Which of 16 crystals of the NiAs type had a bulk modulus of 79.65 GPa, within 7.00 GPa? To find out, we calculated the bulk modulus of one candidate at a time, using MACE-MPA-0 in MACE. Before starting, we collected the mean nearest-neighbour distance of every candidate from earlier calculations, as shown in the following table.

```
candidate  mean nearest-neighbour distance (Å)
TaAs                                      2.61
NiS                                       2.38
AuSn                                      2.87
NiPd                                      2.63
CoCu                                      2.50
TiAl                                      2.84
AlAs                                      2.65
PdSb                                      2.79
SmY                                       3.57
ScN                                       2.25
MgTe                                      2.99
NiTe                                      2.68
NiSe                                      2.51
AlRu                                      2.56
NiGe                                      2.44
TaN                                       2.23
```

Our choice was guided by earlier results for crystals of the NiAs type. In those, a larger mean nearest-neighbour distance had mostly come with a lower bulk modulus. As the first candidate we took PdSb. The result was 100.52 GPa. This was too high, so next we chose a crystal with a larger mean nearest-neighbour distance: AuSn, whose mean nearest-neighbour distance is 2.87 Å. It gave 73.34 GPa. This was the crystal we had been looking for, so the search stopped here.